## Tuning the volume per atom of Nb5Ge3 (I4/mcm) by biaxial strain in the (110) plane

I need the biaxial strain in the (110) plane at which Nb5Ge3 (I4/mcm) has a volume per atom of 16.99 Å³, with a tolerance of 0.03 Å³. To find it I ran CHGNet 0.3.0 calculations in the chgnet package at several settings. My runs are limited to -4.5, -3, -1.5 and 0 %.

At −4.5 % the result is 16.62 Å³. The value so far is too low. Since stretching a crystal usually gives it more volume, I moved to −1.5 %, which gave 16.92 Å³. The direction was right, but the step was too short. The next run is at 0 %, with 17.07 Å³. No setting meets the target. The target of 16.99 Å³ lies between the results for −1.5 % and 0 %, which are neighbours, but neither is within tolerance. The closest is −1.5 % with 16.92 Å³. A straight line between the two results reaches 16.99 Å³ at about −0.8 %.

For reference, I have collected all runs in the table that follows, in the order in which they were made.

<table>
<tr><th>strain (%)</th><th>volume per atom (Å³)</th></tr>
<tr><td>−4.5</td><td>16.62</td></tr>
<tr><td>−1.5</td><td>16.92</td></tr>
<tr><td>0</td><td>17.07</td></tr>
</table>